## Screen of crystals that contain nitrogen by minimum direct gap

Among 10 crystals that contain nitrogen, one with a minimum direct gap within 0.20 eV of 2.39 eV is sought. Calculations with RPBE in PySCF are run for one candidate at a time. The geometries come from an earlier relaxation with PBEsol. Known values of mean atomic mass for all candidates are listed here.

| candidate | structure | mean atomic mass (u) |
|---|---|---|
| GaAlN2 | P3m1 | 31 |
| GaN | wurtzite | 42 |
| Sc5InN6 | P2/m | 35 |
| AlGaInN3 | P3m1 | 42 |
| GaInN2 | P3m1 | 53 |
| BN | zinc blende | 12 |
| ScAlN2 | P4/mmm | 25 |
| GaIn2BN4 | P3m1 | 46 |
| YN | rock salt | 51 |
| AlBN2 | P3m1 | 16 |

For crystals that contain nitrogen, earlier results suggest that the minimum direct gap is mostly smaller where the mean atomic mass is higher. Candidates are chosen with this in mind.

The first candidate is AlBN2, and its minimum direct gap comes out as 5.10 eV. With the result too high, GaAlN2 follows, having a higher mean atomic mass of 31 u. It gives 2.86 eV. Drawing a straight line through the last two points, the target lies near a mean atomic mass of 34 u. The closest candidate left is Sc5InN6, at 35 u, with a result of 0.56 eV. No crystal was found. The search rule, together with the values computed so far, places the wanted mean atomic mass between 31 u and 35 u. None of the candidates not yet computed lies in this window. For reference, the nearest result was that of GaAlN2: 2.86 eV.